### Screening of crystals that contain nitrogen for a target value of density

The aim is to identify which of 14 crystals that contain nitrogen has a density of 12.0 g/cm³, within 0.3 g/cm³. The density is calculated for one candidate at a time with revPBE in VASP 6.6.1. The table below lists the candidates together with their mean atomic mass, which is available beforehand.

| candidate | structure | mean atomic mass (u) |
|---|---|---|
| Mg2MoN2Cl | P-6m2 | 35 |
| Ta2NbN3 | P-6 | 83 |
| AlB2N3 | I-4m2 | 15 |
| ZrHf3N4 | Pm-3m | 85 |
| TaVN2 | Pmm2 | 65 |
| Ni2BrN | P3m1 | 53 |
| YScN2 | C2/m | 40 |
| Zr3Si3N8 | R-3m | 34 |
| ScAlN2 | C2/m | 25 |
| ZrHfN2 | P4/mmm | 74 |
| InBN2 | P3m1 | 38 |
| ZrNbN2 | P4/mmm | 53 |
| TiTa2N3 | P-6 | 75 |
| YSc2GaN4 | I4/mmm | 38 |

Among crystals that contain nitrogen, a higher mean atomic mass has mostly been found together with a higher density in earlier results, and the search is guided accordingly.

1. YSc2GaN4 was calculated first and yielded 5.2 g/cm³.
2. As the last result is too low, Ta2NbN3, with a higher mean atomic mass (83 u), was calculated next and gave 11.8 g/cm³.

The target of 12.0 g/cm³ is thereby met within the tolerance, and this crystal is identified as the one sought.